Goal: a minimum direct gap of 4.098 eV for Zr3HfO8 (P-4m2), within 0.002 eV, by choosing the strain along [110] under uniaxial stress. Method: PBEsol, run in VASP. Only the settings -1, 0, +1 and +2 % are open to us.

First run: at +1 %, the result is 4.050 eV. We are below the target. To learn the direction, a second run is needed. At −1 % it gives 4.103 eV. Between −1 % and +1 % the value crosses the target. So we choose 0 % next, which gives 4.092 eV. The target of 4.098 eV is bracketed by −1 % and 0 %. There is no setting between these two. Neither result is within the tolerance. We report −1 % as closest, with 4.103 eV. A straight line between the two results hits the target at roughly −0.5 %.